### Using the biaxial strain in its plane to reach a given effective hole mass for BiSbTe2Se (single layer)

At what biaxial strain in its plane does the effective hole mass of BiSbTe2Se (single layer) reach 0.539 mₑ, to within 0.020 mₑ? We answer this with calculations using r2SCAN+D3(BJ) in VASP. The runs are restricted to -3, 0, +1.5 and +3 %, and no other settings can be used.

We start at 0 %, which gives 0.303 mₑ.

The result is below the target. To find which way to go, we make a second run at +3 %, which gives 0.592 mₑ.

The results at 0 % and +3 % bracket the target. A run at +1.5 %, in between, gives 0.550 mₑ.

That is within the tolerance, so the search finishes after three runs.